Among 10 crystals that contain zinc, I looked for an effective electron mass of 0.225 mₑ to within 0.010 mₑ, calculating one candidate at a time with r2SCAN in VASP.

I started from earlier calculations, which provide the band gap of every candidate, as listed below.

```
candidate   structure  band gap (eV)
ZnGa4CdO8       F-43m           2.63
CaZn2O3        I4/mmm           1.71
ZnPbS2          P-4m2           0.90
Mg3Zn3As4       P-42m           0.39
ZnCdW2O8           P2           3.34
Mg3ZnS4          P3m1           3.31
Ca5ZnO6         P-6m2           2.75
Mg7ZnO8          P2/m           4.68
Zn3Cd2Se4S        R3m           1.32
Zn2AlCuTe4       Ama2           1.06
```

In earlier results for crystals that contain zinc, a larger band gap is mostly paired with a larger effective electron mass. I used that pattern to decide which candidate to try.

1. I started with Zn2AlCuTe4, which gives 0.171 mₑ.
2. The value is too low, so the next candidate has a larger band gap: Zn3Cd2Se4S, at 1.32 eV, giving 0.121 mₑ.
3. The result for Zn3Cd2Se4S moved away from the target, against the rule of thumb, so the band gap is not all that counts. I carried on with the search. Since the value is too low, I chose CaZn2O3, with a band gap of 1.71 eV, which is larger. The result is 0.231 mₑ.

The result for CaZn2O3 is 0.231 mₑ, close enough to 0.225 mₑ, after three runs in total.